**Screening of crystals that contain cobalt for a target density of states near the Fermi level**

We sought, among 11 crystals that contain cobalt, a crystal with a density of states near the Fermi level of 0.643 states/eV per atom, within 0.030 states/eV per atom. The density of states near the Fermi level was calculated for one candidate at a time with PBE in SIESTA. The crystal structures had previously been relaxed with PBEsol.

For all candidates, the mean atomic mass is available beforehand, as listed below.

| candidate | mean atomic mass (u) |
|---|---|
| Co2NiCu (P3m1) | 60 |
| HfCo4Mo (F-43m) | 85 |
| AlCo2Ag (Heusler) | 63 |
| AlCoAu (P3m1) | 94 |
| FeCo2Ni (P4/mmm) | 58 |
| Sr2CoCuO6 (P4/mmm) | 39 |
| MnFe5Co2Ni2 (P4/mmm) | 57 |
| SrCoO3 (cubic perovskite) | 39 |
| Ti3Co2NiSi3 (Amm2) | 45 |
| TiCo (P4/nmm) | 53 |
| CoRhRu (I4mm) | 88 |

Previous results for crystals that contain cobalt show a general tendency for the density of states near the Fermi level to be higher when the mean atomic mass is higher, and candidates were chosen with this in mind.

Starting with MnFe5Co2Ni2, the calculated density of states near the Fermi level is 1.121 states/eV per atom.

The value lies above the target. The next candidate, Sr2CoCuO6, has a lower mean atomic mass of 39 u and yields 0.624 states/eV per atom.

This crystal is therefore the one sought, and the search ends here.